This protocol describes a search for the biaxial strain in the (110) plane at which the density of Li2O (antifluorite) equals 2.036 g/cm³ within 0.006 g/cm³. All runs use PET-MAD-S 1.6 in UPET 0.3.1. In this protocol, the allowed settings are fixed to 0, +1.2, +2.4 and +3.6 %. Intermediate settings cannot be run.

The starting point is 0 %, with a result of 2.076 g/cm³. Known from physics: stretching a crystal usually lowers its density. With the current value too high, the search moves to +2.4 % and obtains 1.999 g/cm³. From a linear estimate through the two most recent runs, the target should lie at about +1.2 %. The next run is at +1.2 %, the nearest available setting, and gives 2.037 g/cm³. The search ends at +1.2 %: the value 2.037 g/cm³ meets the target of 2.036 g/cm³, after three runs.